The task is to find the biaxial strain in the (001) plane that gives CaZrMn2Co2 (Imm2) a mean nearest-neighbour distance of 2.571 Å. The result may differ from the target by 0.002 Å. Each run uses PBEsol in VASP 6.6.1. The available settings are limited to -1, 0, +1 and +2 %.

We begin with a run at +1 %. This gives 2.565 Å. This value is too low. One run does not show which way to go. A second run is therefore made at -1 %. It gives 2.585 Å.

Drawing a straight line through the last two results gives about +0.4 % for the target. The nearest setting available is 0 %. It yields 2.574 Å. No available setting meets the target. The results for 0 % and +1 % lie on either side of 2.571 Å. Both miss the tolerance. The closest is 0 %, which gives 2.574 Å. Straight-line interpolation puts the target at about +0.3 %.

The table below lists all runs described above, in the order in which they were made.

```
strain (%)  mean nearest-neighbour distance (Å)
1                                         2.565
-1                                        2.585
0                                         2.574
```